### CdSe (wurtzite): the pressure required for a specified lattice parameter c

The question addressed here was at which pressure the lattice parameter c of CdSe (wurtzite) would equal 6.9537 Å to within 0.0070 Å. It was answered with bond-order calculations in LAMMPS. The grid of settings comprised 0, 1, 2 and 4 GPa only.

At 2 GPa, the initial calculation yielded 6.9164 Å. The value obtained so far was too low. Since pressure usually shortens the lattice parameters, the next run used 0 GPa, which gave 6.9931 Å.

A straight line through the last two runs reached the target at about 1.0 GPa. The nearest available setting was 1 GPa, which gave 6.9517 Å. This lay close enough to the target of 6.9537 Å, and the search stopped after three runs.